**Picking one of the crystals that contain titanium by its density**

We search 8 crystals that contain titanium for a density of 6.7 g/cm³, allowing 0.1 g/cm³ either way. One candidate at a time, the density is calculated with PBEsol in GPAW 26.7.0. The mean atomic mass of the candidates is already available and is listed here.

| candidate | mean atomic mass (u) |
|---|---|
| ZrHfTi2Si4Ge4 (C222) | 64.03 |
| TiCrCuSe4 (Ima2) | 68.47 |
| TiCoSiGe (Pmn2_1) | 51.88 |
| Mg2TiO4 (P-3m1) | 22.92 |
| TiMn2Sn (Ama2) | 69.11 |
| TiNi (CsCl type) | 53.28 |
| TiAl (WC type) | 37.42 |
| HfTi2GeO8 (Pmmm) | 39.57 |

For crystals that contain titanium, earlier results point to a simple trend: the mean atomic mass and the density tend to rise together, so a higher mean atomic mass mostly means a higher density. That trend guides our choice.

1. First up is HfTi2GeO8. Its density is 6.1 g/cm³.
2. The result is below the target. We therefore move to a higher mean atomic mass and try TiCoSiGe (51.88 u), which gives 6.5 g/cm³.
3. From a straight line through the previous two results, the target should sit at a mean atomic mass near 58.04 u. The best match left is TiNi, whose mean atomic mass is 53.28 u, and it gives 6.7 g/cm³.

This is the crystal we were looking for.